One candidate at a time, rSCAN calculations in GPAW give the minimum direct gap of 11 crystals of three elements, until one reaches 3.133 eV within 0.200 eV. The calculations use structures relaxed with PBEsol. Known values of the mean atomic mass for the candidates:

| candidate | structure | mean atomic mass (u) |
|---|---|---|
| AlGa2P3 | I-4m2 | 43.23 |
| LaYO3 | P3m1 | 55.16 |
| LiAlO2 | P4_12_12 | 16.48 |
| Zn3Te2S | P3m1 | 80.57 |
| Ga2AsP | R3m | 61.34 |
| TiSiO4 | Cmmm | 23.32 |
| Al6AsP5 | P3m1 | 32.64 |
| ZnHgSe2 | P3m1 | 105.98 |
| Al3InSb4 | P-43m | 85.35 |
| AlTlF4 | C2/c | 51.23 |
| ZrTiO4 | P-4m2 | 33.85 |

The choice is guided by earlier results for crystals of three elements: where the mean atomic mass is higher, the minimum direct gap is mostly smaller.

The search begins with LaYO3, at 4.872 eV. To lower the result, Zn3Te2S is chosen for its higher mean atomic mass of 80.57 u. It gives 0.854 eV. The last two results, joined by a straight line, point to a mean atomic mass of about 66.16 u. The nearest candidate left is Ga2AsP (61.34 u), which gives 1.485 eV. Of the values computed in three runs, the one for Ga2AsP (1.485 eV) came closest. By those results and the search rule, the wanted crystal should have a mean atomic mass between 55.16 u and 61.34 u. No untried candidate falls there, so the search ends without a result.